# Search over thickness of a film with (11-20) faces for a target electron affinity of MgBeO2 (P3m1)

Calculations with PBEsol in Quantum ESPRESSO 7.5 were used to find at which thickness of a film with (11-20) faces the electron affinity of MgBeO2 (P3m1) came to 1.865 eV, within 0.020 eV. Runs were possible only at 4.5, 7.5, 10.5 and 13.5 Å.

The first calculation was done at 4.5 Å and gave 2.131 eV. Because the first run had already used an extreme setting and its value was too high, the search could only move in one direction. The next run used 7.5 Å, which gave 1.865 eV. The result matched the target of 1.865 eV within the tolerance, and no further runs were made.